The aim is to find, among 11 crystals of space group P-42_1m, a crystal whose Young's modulus is within 8.0 GPa of 213.9 GPa. Each candidate is calculated in turn with MACE-MPA-0 in MACE 0.3.16. Values of formation energy for all candidates, taken from earlier calculations, are as follows.

| candidate | formation energy (eV/atom) |
|---|---|
| RuPbO4 | −1.08 |
| MgAs2O6 | −1.59 |
| TiSiO4 | −2.93 |
| ZrSiO4 | −2.98 |
| TiNbO4 | −2.88 |
| MgSb2O6 | −1.80 |
| Lu2Si3N4O3 | −2.19 |
| IrRuO4 | −1.06 |
| MgBi2O6 | −1.34 |
| La2Si3N4O3 | −2.21 |
| SnSiO4 | −2.20 |

For crystals of space group P-42_1m, earlier results indicate that the Young's modulus is mostly lower where the formation energy is higher. This guides the choice. For the first candidate, RuPbO4, the Young's modulus is 83.8 GPa. Since the result is too low, we turn to a lower formation energy and take Lu2Si3N4O3 (−2.19 eV/atom). It gives 215.4 GPa. This crystal matches the target of 213.9 GPa within tolerance and is the one sought, found after two runs.